# Finding a target minimum direct gap among crystals that contain cadmium

Question: which of 11 crystals that contain cadmium has a minimum direct gap of 1.574 eV, within 0.200 eV? Method: GLLB-SC in GPAW, one candidate per run. The crystal structures had been relaxed with PBE before these calculations. The mean atomic mass is available for all candidates before the search. The list follows.

| candidate | structure | mean atomic mass (u) |
|---|---|---|
| MgCdC2O6 | R-3 | 25.67 |
| CdF2 | Pbcn | 50.14 |
| MgCd2O3 | P-3m1 | 49.52 |
| MgZn2CdSe4 | Pm | 72.92 |
| Zn5CdS6 | P3m1 | 52.64 |
| MgCdS2 | R-3m | 50.21 |
| CdPbS2 | P3m1 | 95.93 |
| ZnBeCdS3 | P3m1 | 47.16 |
| CaZnCdS3 | P3m1 | 52.34 |
| ZnCdO2 | Cm | 52.45 |
| In2CdSe4 | I-42m | 93.99 |

Among crystals that contain cadmium, those with a higher mean atomic mass mostly have a smaller minimum direct gap. The search uses this as a guide.

Starting with Zn5CdS6 gives 2.838 eV. Above the target. The search turns to MgZn2CdSe4, whose mean atomic mass is 72.92 u, a higher value. Its result is 2.155 eV. Linear estimate from the last two results: mean atomic mass of about 90.17 u. Nearest remaining candidate: In2CdSe4, at 93.99 u. Result: 1.648 eV. The crystal meets the target. No further candidates are needed.